Finding the biaxial strain in the (001) plane that gives LaS (rock salt) a chosen Fermi velocity

This section describes a search: at which biaxial strain in the (001) plane does the Fermi velocity of LaS (rock salt) come to 6.978 ×10⁵ m/s, within 0.020 ×10⁵ m/s? The calculations were done with PBE, using VASP. We can run the calculation at -2.4, -1.6, -0.8 and 0 %, and at no other setting.

The search begins at 0 %, with a result of 6.772 ×10⁵ m/s. Since the first run, at the very edge of the range, fell short of the target, the search could only move one way. The run at -1.6 % followed and returned 6.947 ×10⁵ m/s. The last step went the right way but not far enough, so we go on to -2.4 %. It gives 7.033 ×10⁵ m/s. No setting reaches the target of 6.978 ×10⁵ m/s within the tolerance. The neighbouring settings -2.4 % and -1.6 % give results on either side of it, but neither is close enough. The closest is -1.6 %, with 6.947 ×10⁵ m/s. A straight line between the two results reaches the target at about -1.89 %.